The question for WMo2S6 (Cm) is this: at which biaxial strain in the (001) plane does its density come to 6.20 g/cm³, within 0.02 g/cm³? Calculations with GFN1-xTB in tblite will tell us. In answering this, we are restricted to the settings at which a run can be made, namely -1.5, 0, +1.5 and +3 %.

At 0 %, the first calculation gives a value of 6.05 g/cm³.

To correct a value that is too low, we use the fact that stretching a crystal usually lowers its density. It points to -1.5 % as the next setting, for which we find 6.21 g/cm³.

Since this is within the tolerance of the target, the search ends at this point.

By interpolation between the runs, we can place the exact value of 6.20 g/cm³ at roughly -1.41 %.